We search 16 crystals that contain antimony for one with a band gap of 5.0 eV, within 0.1 eV, computing candidates one by one with PBE0@PBE in GPAW 26.7.0. Structural relaxation was done separately, with PBE+D3(BJ).

Below, every candidate appears with its known mean atomic mass.

```
candidate          mean atomic mass (u)
Sb8Se3S9 (Pm)                     74.98
LiSbNF (R3m)                      40.43
Bi2Sb2Te3Se3 (Pm)                128.12
Bi2Sb2Te5S (Pm)                  133.15
BiSbBr2O2 (Imma)                  87.09
Sb4Se5S (Pmn2_1)                  91.40
SbSBr (Pnma)                      77.91
Sb2Te2S (R3m)                    106.16
Sb2Te3 (Pnma)                    125.26
NbSbCl8 (Cmmm)                    49.83
Sb2AsPO8 (Pm)                     39.78
Sb4TeSeS2I4 (Pm)                 105.44
SbAsTe2S (R3m)                    96.79
NbSbF8 (Cmmm)                     36.67
Sb4Se3S3 (Pmc2_1)                 82.01
SbAsS3 (Pmn2_1)                   58.57
```

Earlier results for crystals that contain antimony show that those with a higher mean atomic mass mostly have a smaller band gap. This guides the choice of candidates.

First up is Sb2Te3: 1.3 eV. Below target, so we choose a lower mean atomic mass. Sb2AsPO8 (39.78 u) gives 5.0 eV. That matches the target of 5.0 eV, and the search among crystals stops here.